The aim is to find the biaxial strain in the (10-10) plane at which SiC (P3m1) has a density of 3.27 g/cm³ (tolerance 0.01 g/cm³). Calculations were run with Tersoff in LAMMPS. The available settings are limited to -0.5, 0, +0.5 and +1 %.

Starting at 0 %, the value obtained is 3.30 g/cm³.

The value so far is too high. Since stretching a crystal usually lowers its density, the next run used +0.5 %, which gave 3.27 g/cm³.

This is within the tolerance of the target, so the search ends here.